## The density of YC2 (I4/mmm) as a function of pressure: work so far

The question for YC2 (I4/mmm) is at which pressure its density reaches 4.59 g/cm³, within 0.02 g/cm³. We answer it with r2SCAN calculations in VASP. Only the settings 0, 3, 6 and 12 GPa are available for runs.

The search begins at 0 GPa, with a result of 4.49 g/cm³. Our current value was too low. Physics helps here: pressure raises the density. That fixes the side of the next setting, 3 GPa, and the run there gave 4.60 g/cm³. That meets the target of 4.59 g/cm³ within the tolerance, which ends the search after two runs.